### Identifying a crystal with a given transverse speed of sound among crystals of space group P4/mmm

Among 13 crystals of space group P4/mmm, the crystal with a transverse speed of sound of 3.70 km/s, within 0.08 km/s, was searched for by calculating candidates individually with PET-OMat-S in UPET. Values of mean nearest-neighbour distance for each candidate, taken from earlier calculations, are listed below.

| candidate | mean nearest-neighbour distance (Å) |
|---|---|
| NbZn2Fe | 2.6582 |
| HgSnTeS | 2.8342 |
| TiAgIr2 | 2.7550 |
| Al4CoNiCu2 | 2.5100 |
| Sn4Te2SeS | 3.0993 |
| Cs2HgPbBr6 | 3.0932 |
| Mn2AlCo4Ge | 2.4705 |
| Al4Ni3Cu | 2.5079 |
| Al2CuAg | 2.7577 |
| YHfN2 | 2.3452 |
| LaEuTi2O6 | 2.1314 |
| CaCuO2 | 2.0801 |
| Al3Co2Ir | 2.5036 |

In previous work on crystals of space group P4/mmm, crystals with a larger mean nearest-neighbour distance were found for the most part to have a lower transverse speed of sound. This observation informed the order in which candidates were examined. For the first candidate, LaEuTi2O6, the calculation gave 3.61 km/s. With the result below the target, the search moved to CaCuO2, whose mean nearest-neighbour distance is smaller at 2.0801 Å, and obtained 3.68 km/s. As the value lies within the tolerance, this is the crystal sought, found after two runs.